Locating a crystal with a given minimum direct gap among crystals that contain aluminium

In this exercise, the minimum direct gap of 13 crystals that contain aluminium is calculated one candidate at a time, using PBE in GPAW, until one comes within 0.1 eV of 3.5 eV. For each candidate the mean nearest-neighbour distance is known from earlier work, and the values are shown below.

```
candidate   structure  mean nearest-neighbour distance (Å)
AlGa5P6          P3m1                               2.3952
Al2HgTe4          I-4                               2.6902
ScAlP2           P3m1                               2.4317
AlB3N4          P-4m2                               1.6319
Al3InO6            Pm                               1.8535
Al4As3P          Pmm2                               2.4382
CsLaAl2As2         Pm                               2.8368
LaYAl2O6        Fm-3m                               2.0423
AlAs             Pa-3                               2.4397
AlH2F          P4/mmm                               1.7391
SrLaAlO4         I4mm                               2.1026
Sc2Al3InN6       Amm2                               2.0631
Al3InP4          P3m1                               2.4064
```

For crystals that contain aluminium, previous calculations suggest that as the mean nearest-neighbour distance rises, the minimum direct gap tends to fall. We choose the next candidate on that basis.

The first candidate is Al2HgTe4, whose minimum direct gap comes out at 1.2 eV. To bring the value up, we pick a crystal with a smaller mean nearest-neighbour distance: LaYAl2O6, at 2.0423 Å. This gives 3.1 eV. A linear estimate from the last two results suggests a mean nearest-neighbour distance of about 1.9059 Å. Among those left, Al3InO6 is nearest, with 1.8535 Å. Its result is 1.9 eV. Contrary to the rule of thumb, Al3InO6 takes us further from the target. Clearly the mean nearest-neighbour distance does not decide everything, but we carry on. Since the value is too low, we try AlB3N4, whose mean nearest-neighbour distance is smaller at 1.6319 Å. The result is 3.5 eV. The result for AlB3N4, 3.5 eV, is close enough to 3.5 eV, and the search ends after four runs.